### Locating a target effective electron mass among crystals of three elements

The task is to pick, from 16 crystals of three elements, a crystal with an effective electron mass of 1.44 mₑ within 0.05 mₑ. We calculate the effective electron mass with LAK in VASP, one candidate at a time. These calculations start from structures previously relaxed with r2SCAN. Earlier calculations provide the minimum direct gap of each candidate, and we list these values here.

\begin{tabular}{lrr}
\hline
candidate & structure & minimum direct gap (eV) \\
\hline
MgCd7Se8 & P3m1 & 1.56 \\
ScTaO4 & I4\_1md & 4.15 \\
Zn4CdO5 & I-4m2 & 0.91 \\
Hf2Pb3O7 & I4/mmm & 2.69 \\
ZrWO5 & I4mm & 1.90 \\
HfTi3O8 & C222 & 2.83 \\
TiGeO4 & P312 & 4.77 \\
HfSnS4 & Imma & 1.09 \\
SrGe2O5 & P-1 & 3.45 \\
Sr3AlAs3 & Cmce & 1.46 \\
Sc4InN5 & R-3m & 2.00 \\
Ge5SnN8 & Pm & 2.43 \\
Al7GaP8 & Pm & 2.57 \\
Zn2CdTe3 & Cmc2\_1 & 1.79 \\
Zn2CdSe3 & Cmc2\_1 & 1.99 \\
Sc4InN5 & I4/m & 2.02 \\
\hline
\end{tabular}

For crystals of three elements, a larger minimum direct gap mostly goes with a larger effective electron mass, as earlier results show. We use this to choose among the candidates.

1. We begin with TiGeO4, which gives 2.11 mₑ.
2. This is too high, so we turn to a crystal with a smaller minimum direct gap: SrGe2O5, with 3.45 eV. It gives 0.35 mₑ.
3. A linear estimate from the last two results suggests a minimum direct gap near 4.27 eV. The closest remaining candidate is ScTaO4, at 4.15 eV, which yields 0.97 mₑ.

Here the search comes to an end without success. According to the guiding rule and the values computed so far, the wanted crystal should have a minimum direct gap from 4.15 eV to 4.77 eV, but no untried candidate lies in that range. The nearest result was that of ScTaO4, 0.97 mₑ.